We searched for the biaxial strain in the (001) plane that brought the density of Pt3W (I4/mmm) to 20.99 g/cm³, within 0.02 g/cm³, using PET-OMat-S calculations performed with UPET. The grid of settings comprised -2.25, -1.5, -0.75 and 0 % only.

The first run, at 0 %, gave 20.62 g/cm³. Because stretching a crystal usually lowers its density, and the result up to that point was too low, −1.5 % was chosen next. It gave 20.87 g/cm³. The straight line through the previous two runs crossed the target at about −2.22 %. At −2.25 %, the setting nearest to this, the value was 21.00 g/cm³. The value was within the tolerance, and the search was complete after three runs.